Finding the pressure that gives TiTaMo6 (P4/mmm) a chosen lattice parameter a

This example asks at which pressure the lattice parameter a of TiTaMo6 (P4/mmm) equals 4.4611 Å, to within 0.0020 Å. We answer it by calculations in LAMMPS with EAM. Calculations are available only at the following settings: 0, 1.5, 3 and 6 GPa.

The first run, at 3 GPa, gives 4.4789 Å. The value so far is too high. Since pressure usually shortens the lattice parameters, the next setting should lie on the side this indicates, so we try 6 GPa. It gives 4.4614 Å. With this, the target of 4.4611 Å is met within the tolerance, and the search is complete.